Using GPAW 26.7.0 with PBE, we searched for the pressure that brought the minimum direct gap of Si3SnO8 (R3m) to 3.428 eV, within a tolerance of 0.005 eV. Structural relaxation had been performed beforehand with LDA. Only the settings 0, 2.5, 5 and 7.5 GPa were available for the calculations.

At 7.5 GPa, the initial run resulted in 3.442 eV.

With the first result too high at an end of the available range, all remaining candidates lay on a single side. 5 GPa was tried next and gave 3.429 eV.

The result was accordingly accepted as matching the target of 3.428 eV, and the search was stopped.